The target is a volume per atom of 10.07 Å³ for GaN (zinc blende), with a tolerance of 0.10 Å³. The setting to be varied is the pressure. All runs use PBEsol in the unnamed plane-wave code. The choice of setting is limited. A run can be made at -2, -1, 0, 1.8, 4.2, 9, 18, 30, 45 and 60 GPa only.

A first calculation at 0 GPa yields 11.38 Å³.

The current value is too high. We recall that pressure lowers the volume per atom. This points to 9 GPa as the next setting, and the calculation gives 10.89 Å³.

A linear estimate from the last two results points to about 24.1 GPa. We take the closest setting, 30 GPa, and obtain 10.07 Å³.

This is within the tolerance. No further run is needed.